Biaxial strain in the (0001) plane as a control on the mean nearest-neighbour distance of Hf3TiNb2N6 (P-3m1)

Using PET-OMat-S in UPET, we searched for the biaxial strain in the (0001) plane giving a mean nearest-neighbour distance of 2.2160 Å for Hf3TiNb2N6 (P-3m1), to within 0.0010 Å. The search was limited to the settings for which runs were possible, namely -0.75, 0, +0.75 and +1.5 %.

A first run at 0 % gave 2.2220 Å. The value was too high. Since stretching a crystal usually moves its atoms apart, the next run used -0.75 %, which gave 2.2159 Å. It was within the tolerance, so the search stopped there.